# Tuning the band gap of AlAgSeS (Cc) through the biaxial strain in the (010) plane

To find the biaxial strain in the (010) plane at which AlAgSeS (Cc) attains a band gap of 1.459 eV, within 0.006 eV, we performed a series of PBE calculations with VASP. Since runs are possible only at -1.5, -0.75, 0, +0.75 and +1.5 %, the answer is restricted to these values.

We began at -1.5 %, where the calculation yields 1.514 eV.

With the first run at the edge of the range giving too high a value, the search could continue in one direction only, and the run at 0 % then gave 1.456 eV.

This value lies within the tolerance, so the search was complete after two runs.